In this example we search for a value of the shear strain between [110] and [001]. At that value, the mean nearest-neighbour distance of W (bcc) should be 2.700 Å, give or take 0.004 Å. We use PBEsol in Quantum ESPRESSO 7.5 for every run. Keep in mind that only a few settings are available. They are 0, +2.25, +4.5 and +6.75 %.

Let us start with +6.75 %. The result is 2.644 Å. A result that is too low at the outermost setting leaves only one direction open. The subsequent run therefore used +4.5 %, for which the value was 2.673 Å. Let us use a straight line through the last two results. It suggests about +2.4 %. The closest setting we can run is +2.25 %. The result there is 2.702 Å. That is what we wanted. The target of 2.700 Å is reached within the tolerance, and the search ends after three runs.